### Finding the pressure that gives CS2 (rutile) a target band gap

We determine, through calculations with HSE06 in the unnamed code, the pressure at which the band gap of CS2 (rutile) equals 3.7 eV within 0.1 eV. Before these calculations, the structures had been relaxed with r2SCAN+rVV10. Only the settings 0, 0.5, 1, 1.5 and 2 GPa were available for the calculations, and any answer must be drawn from them.

The search opens with a run at 1 GPa, which gives 3.4 eV. This is too low, and a single run does not show which way to go, so a second run is made at 0.5 GPa. It gives 3.5 eV. From the last two runs, a linear estimate puts the target at roughly -0.50 GPa. At 0 GPa, the closest setting available, the result is 3.7 eV. The result falls within the tolerance, which ends the search after three runs.